**Finding the biaxial strain in its plane that gives InSbTe3 (single layer) the film height we want**

We run GPAW 26.7.0 with PBEsol on InSbTe3 (single layer) and change the biaxial strain in its plane until the film height lands on 6.941 Å, within 0.010 Å. Here the calculations cover 0, +0.8, +1.6 and +3.2 % and no other settings.

Our first try is at 0 %, and it comes out at 7.058 Å. Starting at an end of the range, we get a value that is too high. That leaves one direction to search in. +1.6 % comes next and gives 6.934 Å. This one lands close enough to 6.941 Å, inside the tolerance, and the search ends.